The task is to identify, from 14 crystals of space group R3m that contain oxygen, a crystal whose maximum zone-centre phonon frequency without LO shift equals 677 cm⁻¹ within 20 cm⁻¹. I proceed candidate by candidate, calculating the maximum zone-centre phonon frequency without LO shift with PBE in CP2K.

Earlier calculations provide the mean nearest-neighbour distance of every candidate, and I collect them here.

```
candidate	mean nearest-neighbour distance (Å)
Al2O3	1.88
CaTiO3	1.99
Al2CO	1.92
LaLuCO	2.47
PbTiO3	2.00
ZnCdO2	2.05
BaTiO3	2.06
YZnGaO4	2.01
Ga2CO	1.99
AlInO3	1.96
YAlO3	1.94
AlGaCO	1.94
BaPbSO	2.78
BaSrSO	2.85
```

My choice is guided by earlier results for crystals of space group R3m that contain oxygen, in which those with a larger mean nearest-neighbour distance mostly show a lower maximum zone-centre phonon frequency without LO shift. The search starts with Al2O3. Its maximum zone-centre phonon frequency without LO shift is 818 cm⁻¹. Since the value exceeds the target, the next candidate should have a larger mean nearest-neighbour distance. I chose BaTiO3 (2.06 Å) and obtained 556 cm⁻¹. Since the value falls short of the target, the next candidate should have a smaller mean nearest-neighbour distance. I chose Al2CO (1.92 Å) and obtained 764 cm⁻¹. As the value is too high, I went on to ZnCdO2, whose mean nearest-neighbour distance of 2.05 Å is larger. The calculation gives 513 cm⁻¹. A linear estimate from the last two results places the target near a mean nearest-neighbour distance of 1.97 Å. The closest remaining candidate is AlInO3 (1.96 Å), which gives 632 cm⁻¹. Too low. The next choice is therefore YAlO3, with a smaller mean nearest-neighbour distance of 1.94 Å. Its result is 663 cm⁻¹. The search is over: this is the crystal that meets the target of 677 cm⁻¹.